## Finding the share of Rh replaced by In that gives CuRhO2 (R-3m) the wanted lattice parameter b

The goal is a lattice parameter b of 3.1188 Å for CuRhO2 (R-3m), within 0.0100 Å. We vary the share of Rh replaced by In and calculate each setting with LDA in Quantum ESPRESSO. The workflow accepts only 0, 33.3, 66.7 and 100 % as settings, so the answer has to come from this list.

Our first run uses 0 % and returns 3.0438 Å.

We begin at the edge of the range and get a value that is too low. This leaves one direction open, so we continue with 33.3 % and obtain 3.1216 Å.

That hits the target. The search ends at 33.3 % with 3.1216 Å, after two runs.

To hit 3.1188 Å exactly, interpolation between the runs points to about 32.1 %.